### Finding the right strain along [0001] under uniaxial stress for a chosen mean nearest-neighbour distance in MgB2 (P6/mmm)

At which strain along [0001] under uniaxial stress does the mean nearest-neighbour distance of MgB2 (P6/mmm) reach 2.0128 Å, give or take 0.0005 Å? Calculations with PBE in VASP 6.6.1 can answer that. Results can be obtained for -1.6, -0.8, 0, +0.8 and +1.6 % and nothing in between.

The first run, at −1.6 %, gives 2.0114 Å. Physics gives a clear hint here, since stretching a crystal usually moves its atoms apart. As the value so far is too low, the next step is −0.8 %, which yields 2.0140 Å. The target of 2.0128 Å turns out to lie in a gap between two neighbouring settings, −1.6 % and −0.8 %. Neither result is within the tolerance, so no setting qualifies. The closer one is −0.8 %, with 2.0140 Å, and a straight-line estimate between them places the target at about −1.17 %.